The aim is to find which of 16 crystals of two elements has a transverse speed of sound of 1.95 km/s, within 0.07 km/s, calculating one candidate at a time with MACE-MPA-0 in MACE. For all candidates the mean atomic mass is known in advance, as the table shows.

| candidate | structure | mean atomic mass (u) |
|---|---|---|
| NbRu | P4/mmm | 97.0 |
| Al5Ni | C2/m | 32.3 |
| Cu5W | P6_322 | 83.6 |
| ZrC | rock salt | 51.6 |
| TaCu5 | R-3c | 83.1 |
| TiCo | CsCl type | 53.4 |
| InP | zinc blende | 72.9 |
| ZnPt3 | Cu3Au type | 162.7 |
| Co4Ni3 | I4/mmm | 58.8 |
| MgCd | Pmma | 68.4 |
| Cu3Pt | Cu3Au type | 96.4 |
| ZnNi3 | Cu3Au type | 60.4 |
| Co2Cu | P-3m1 | 60.5 |
| Mg2Ag5 | C2/m | 84.0 |
| AgPt3 | Cu3Au type | 173.3 |
| TaFe2 | cubic Laves | 97.5 |

Guiding the choice is a rule from earlier results for crystals of two elements: as mean atomic mass rises, transverse speed of sound mostly falls.

For the first candidate, Cu5W, the transverse speed of sound comes out at 2.15 km/s. Too high. Next is Cu3Pt, whose mean atomic mass of 96.4 u is higher, with a result of 2.16 km/s. Contrary to the rule of thumb, the value for Cu3Pt lies further off, so mean atomic mass does not settle everything. The search goes on from here. Since the result is above the target, TaFe2 is chosen next for its higher mean atomic mass of 97.5 u. Its result is 2.24 km/s. This moved away from the target. Clearly mean atomic mass is not the only factor, as TaFe2 shows, and the search continues. Since the result is too high, ZnPt3 is chosen next for its higher mean atomic mass of 162.7 u, and it gives 1.91 km/s. This crystal is the one that was looked for, and the search ends here.